## Tuning the in-plane stress of Mg2AlCuSe4 (I-42m) by biaxial strain in the (100) plane

We determine the biaxial strain in the (100) plane for which the in-plane stress of Mg2AlCuSe4 (I-42m) equals 0.732 GPa within 0.200 GPa, and we do so by running SOGGA calculations in VASP. The calculations are possible at -3, -1.5, +1.5 and +3 % and at no other setting.

The search starts at −3 %, where the result is −1.777 GPa. The current value is too low, and more stretching needs more tensile stress. The next setting is therefore −1.5 %. It returns −0.855 GPa. Drawing a straight line through the last two results, we place the target at about +1.1 %. At +1.5 %, the nearest setting we can use, the result is 0.783 GPa. The search stops here, with three runs in total, because this value matches 0.732 GPa closely enough.